The search described below seeks the pressure at which RbGaCuAs2 (P-4m2) has a volume per atom of 24.0 Å³, within 0.2 Å³, with every run done with LDA in GPAW 26.7.0. Runs are available at 0, 2, 4, 6 and 8 GPa and at no other settings, which means the setting in question can only be one of these.

The first run, at 0 GPa, gives 25.2 Å³. It is known that pressure lowers the volume per atom. With the current value too high, this pointed the search toward 4 GPa, and the run there gave 23.2 Å³. From a straight line through the last two runs, the target should be reached at about 2.4 GPa. The next run is therefore made at 2 GPa, the nearest setting available, and gives 24.0 Å³. The result is within the tolerance of the target, which concludes the search.